We looked for the strain along [100] under uniaxial stress that brings the mean nearest-neighbour distance of Re3B (Cmcm) to 2.255 Å (tolerance 0.001 Å), calculating with PET-OMat-S in UPET. We can carry out calculations at -1, 0, +1 and +2 %, and at no other settings.

We started at 0 %, which gives 2.249 Å. Stretching a crystal usually moves its atoms apart, as is well established. With the value too low, the search moves to +1 % and obtains 2.252 Å.

From the last two runs, a linear estimate gives roughly +2.0 %. The run at +2 %, the closest available, yields 2.255 Å. That is within the tolerance of the target, so the search stops here.